### Screening crystals that contain sulfur for a required density of states near the Fermi level

This search covers 15 crystals that contain sulfur. The goal is a density of states near the Fermi level of 0.355 states/eV per atom within 0.010 states/eV per atom, and candidates are calculated one after another using LDA in CP2K. The volumes per atom of the candidates, known from earlier calculations, are as follows:

| candidate | structure | volume per atom (Å³) |
|---|---|---|
| Zn2SnSeS2 | Imm2 | 18.661 |
| FeS | P4/nmm | 15.162 |
| Cr2SeS | P4mm | 16.709 |
| Ge2Se3S | P3m1 | 20.890 |
| Mg3S2 | R32 | 20.744 |
| CdSn3S4 | Pm-3m | 22.135 |
| Ni3Sn2S2 | R-3m | 15.341 |
| Cu3PS4 | Pm | 16.629 |
| Ga2TeS | P4/mmm | 20.875 |
| Zn2SeS | Amm2 | 18.885 |
| In2GeTe3S | R3m | 26.357 |
| NaMoS3 | cubic perovskite | 20.256 |
| ZnPbSeS | P4/mmm | 21.476 |
| ZrSeS | R3m | 22.101 |
| CuS | rock salt | 13.567 |

For crystals that contain sulfur, previous results indicate that the density of states near the Fermi level mostly falls as the volume per atom rises: a larger volume per atom tends to mean a lower density of states near the Fermi level. The choice of candidate follows this trend.

We start with CdSn3S4. It gives 0.159 states/eV per atom. Too low. We move to a crystal with a smaller volume per atom, namely Zn2SnSeS2 (18.661 Å³), which gives 0.210 states/eV per atom. That is below the target, so the next candidate should have a smaller volume per atom: Cu3PS4, whose volume per atom is 16.629 Å³. It gives 0.357 states/eV per atom. This crystal falls within the tolerance of the target, so the search ends with it.